Using the unnamed code with r2SCAN, formation energy is calculated candidate by candidate to find which of 12 crystals that contain calcium reaches -3.377 eV/atom within 0.100 eV/atom.

From earlier calculations, the mean nearest-neighbour distance of every candidate is already known and is given in the following table.

| candidate | structure | mean nearest-neighbour distance (Å) |
|---|---|---|
| Ca3V2O8 | C2/m | 1.84 |
| CaZr2PbO6 | I-42m | 2.18 |
| Ca2ZrTiO6 | P4/mmm | 2.12 |
| Ca6Ag6SbAsP4 | P-6 | 2.79 |
| CaSn3 | Cu3Au type | 3.35 |
| CaCo2Ge2 | I4/mmm | 2.47 |
| Ca2ZnTe3 | P6_322 | 3.09 |
| Ca2Mg4TeS5 | C2/m | 2.68 |
| CaNi2Si2 | I4/mmm | 2.45 |
| SrCa2As2 | P-3m1 | 2.99 |
| Ba3Ca3GaBiO2 | P-4m2 | 2.71 |
| Ca3NbAs2C | P-6m2 | 2.65 |

Among crystals that contain calcium, a larger mean nearest-neighbour distance has mostly gone with a higher formation energy in earlier results. The choice of candidates follows this trend.

For Ca2ZnTe3, the first candidate, the calculated formation energy is -1.243 eV/atom. Since the value is too high, CaZr2PbO6 is tried next, having a smaller mean nearest-neighbour distance of 2.18 Å. It yields -3.112 eV/atom. The linear estimate for mean nearest-neighbour distance is about 2.05 Å. Of the remaining candidates, Ca2ZrTiO6 (2.12 Å) is nearest and returns -3.370 eV/atom. This crystal is the one sought, and the search ends after three runs.